Target volume per atom of AlGaIn2O6 (Cm): determination of the biaxial strain in the (010) plane

At which biaxial strain in the (010) plane does the volume per atom of AlGaIn2O6 (Cm) reach 11.69 Å³, within 0.01 Å³? Calculations with PBEsol in VASP 6.6.1 answer this. The choice of setting is restricted to -0.5, 0, +0.5 and +1 %.

The search begins at 0 %, giving 11.61 Å³. With the value too low and given that stretching a crystal usually gives it more volume, the next run uses +1 %. It gives 11.77 Å³. A straight line through the last two runs reaches the target at about +0.50 %. The nearest available setting, +0.5 %, gives 11.69 Å³. This meets the target within the tolerance, and no further runs are needed.